**Mean nearest-neighbour distance of Y2ScInN4 (Cm) as a function of strain along [100] under uniaxial stress**

The question here is at which strain along [100] under uniaxial stress the mean nearest-neighbour distance of Y2ScInN4 (Cm) reaches 2.313 Å, within 0.001 Å. We answer it with calculations using PBE in VASP 6.6.1. Keep in mind that runs exist for -2.25, -1.5, -0.75 and 0 % only.

At 0 %, the first run gives 2.321 Å. The value so far is too high. Since stretching a crystal usually moves its atoms apart, the next run moves to -1.5 %, which gives 2.314 Å. Since this is within the tolerance, the search is complete.